The question addressed here is the biaxial strain in the (11-20) plane needed for the volume per atom of LiAlO2 (R-3m) to reach 8.14 Å³ within 0.01 Å³. It is answered by rigid-ion Morse calculations run in LAMMPS. Calculations are available only at -0.8, 0, +0.8 and +1.6 %.

A first calculation at 0 % yields 7.94 Å³. So far the value is too low. It is known that stretching a crystal usually gives it more volume. The next run accordingly used +1.6 % and obtained 8.14 Å³. This satisfies the tolerance around the target 8.14 Å³, and the search concludes after two runs.